Which of 10 crystals that contain lutetium has a maximum zone-centre phonon frequency without LO shift of 772.2 cm⁻¹, within 20.0 cm⁻¹? We calculate the maximum zone-centre phonon frequency without LO shift for one candidate at a time, with PBE in Quantum ESPRESSO 7.5. We already know the mean atomic mass for each candidate:

```
candidate   structure  mean atomic mass (u)
LuAl2BiO6       Fm-3m                 53.39
Ba2LuNbO6       Fm-3m                 63.85
Cs2LiLuCl6      Fm-3m                 66.04
LuInN2         P4/mmm                 79.45
LuSi2          P6/mmm                 77.05
LuScAl2O6       Fm-3m                 36.99
LaLuAl2O6         R32                 46.38
LuF3            P-3m1                 57.99
Lu2O3           P-3m1                 79.59
LuHg        CsCl type                187.78
```

The choice follows a trend from earlier results for crystals that contain lutetium: a higher mean atomic mass mostly comes with a lower maximum zone-centre phonon frequency without LO shift.

First we calculate Lu2O3. We get 517.4 cm⁻¹. This is too low. So we pick a crystal with a lower mean atomic mass: LuScAl2O6, with 36.99 u. It gives 897.5 cm⁻¹. The linear estimate gives a mean atomic mass of about 51.03 u. Of the crystals left, LuAl2BiO6 lies nearest, at 53.39 u. We get 822.0 cm⁻¹. We draw a straight line through the last two points. It predicts the target near a mean atomic mass of 64.21 u. The closest remaining candidate is Ba2LuNbO6 (63.85 u). Its result is 764.3 cm⁻¹. This crystal fits the target of 772.2 cm⁻¹. We end the search here.